Search over biaxial strain in the (100) plane for a target minimum direct gap in Si5GeN8 (Pm)

We asked at which biaxial strain in the (100) plane the minimum direct gap of Si5GeN8 (Pm) reaches 4.23 eV, to within 0.01 eV, and answered this with AM05 calculations in SIESTA. We did not relax the structures again. They had already been relaxed with PBEsol. Runs could be performed only at -2.4, -1.6, -0.8 and 0 %.

We started at 0 %, which gives 4.13 eV. Because the first run was made at an extreme setting and its value came out too low, the search can move in one direction only. With −1.6 %, the result is 4.34 eV. A straight line through the last two runs reaches the target at about −0.76 %. The nearest available setting is −0.8 %, which gives 4.23 eV. That result lies within the tolerance, so the search stops after three runs.